## Finding the pressure that gives MgZrTiO5 (Cmc2_1) a chosen minimum direct gap

Here the pressure serves as the setting to be tuned. The goal is a minimum direct gap of 3.44 eV for MgZrTiO5 (Cmc2_1), within 0.01 eV, as calculated with PBEsol in the unnamed code. The available runs cover the settings 0, 2, 4 and 8 GPa. No other setting can be run.

The initial setting is 0 GPa. It gives 3.39 eV. The first run was made at an extreme setting. Its result was too low. This left only the settings on one side as candidates. The next choice was 4 GPa, which gave 3.44 eV. The target was 3.44 eV, and this result lies within the tolerance. The search therefore ends.